## Matching a set volume per atom among crystals of two elements

Among 9 crystals of two elements, one with a volume per atom of 11.43 Å³, within 0.90 Å³, is sought. Each candidate gets its own B1WC calculation in VASP. The table gives the mean atomic mass of each candidate, known in advance.

```
candidate           mean atomic mass (u)
HgTe (zinc blende)                164.09
InN (zinc blende)                  64.41
CdO (wurtzite)                     64.20
ScN (zinc blende)                  29.48
GaSb (zinc blende)                 95.74
GeTe (R3m)                        100.11
CdTe (zinc blende)                120.00
SiC (P6_3mc)                       20.05
CdTe (wurtzite)                   120.00
```

For crystals of two elements, earlier calculations found a larger volume per atom mostly where the mean atomic mass is higher. The next candidate is picked on that basis.

The search begins with CdO, whose volume per atom is 16.06 Å³. That is too high, so the next candidate should have a lower mean atomic mass: ScN, with 29.48 u, which gives 14.19 Å³. Since the value is too high, SiC (P6_3mc) is tried next for its lower mean atomic mass of 20.05 u. It gives 10.22 Å³. SiC (P6_3mc) gave the closest result, 10.22 Å³. By the rule guiding the search and the results so far, the wanted crystal needs its mean atomic mass between 20.05 u and 29.48 u. No untried candidate is in that window, so the search stops after three runs.